To find the pressure at which the density of Zr2Si3Sn2C3 (P3m1) is 5.51 g/cm³, within 0.01 g/cm³, I ran a series of calculations with r2SCAN in VASP. I should add that I can only run the calculations at 0, 2, 4 and 6 GPa and at nothing in between.

My starting point was 4 GPa, and the result there was 5.60 g/cm³. The value so far was too high, and since pressure raises the density, the next setting had to lie on the side that corrects this. I chose 2 GPa, which gave 5.51 g/cm³. Since this lies within the tolerance, the search was complete after two runs.